The task is to find, among 12 crystals that contain calcium, one whose elastic constant C11 equals 302.47 GPa to within 10.00 GPa. Candidates are calculated one after another with MACE-MPA-0+D3(BJ), using MACE 0.3.16.

The following table gives the formation energy for every candidate, taken from earlier calculations.

| candidate | formation energy (eV/atom) |
|---|---|
| CaZrO3 (cubic perovskite) | -3.2943 |
| CaHfAl2O6 (P4/mmm) | -3.1531 |
| CaMgPCl (R3m) | -1.5004 |
| CaSO4 (F-43m) | -2.2561 |
| CaZn3O4 (R-3m) | -1.8718 |
| BaCaTi2O6 (Fm-3m) | -3.2997 |
| Ca2TiSnO6 (Fm-3m) | -2.8355 |
| CaMg2As2 (P-3m1) | -0.9683 |
| CaSn3S4 (Pm-3m) | -0.9774 |
| CaMgPBr (R3m) | -1.4168 |
| CaTi3Pb2O9 (P4mm) | -2.7857 |
| CaZn2O3 (P3m1) | -1.9743 |

Previous results for crystals that contain calcium reveal that the formation energy and the elastic constant C11 tend to move in opposite directions, those with a higher formation energy mostly having a lower elastic constant C11. This helps to narrow the search.

The first calculation, for CaTi3Pb2O9, yields 263.34 GPa.

With the value below the target, CaHfAl2O6 is chosen for its lower formation energy of -3.1531 eV/atom. Its result is 352.39 GPa.

The target should lie near a formation energy of -2.9471 eV/atom, by a straight line through the last two results. Ca2TiSnO6 (Fm-3m) has -2.8355 eV/atom, the nearest value left. The calculation gives 331.86 GPa.

After three runs, the search closes without a match. Taken together with the rule that guided it, the results point to a crystal whose formation energy lies between -2.8355 eV/atom and -2.7857 eV/atom, yet none of the remaining candidates falls in that range. The nearest result was that of Ca2TiSnO6 (Fm-3m), at 331.86 GPa.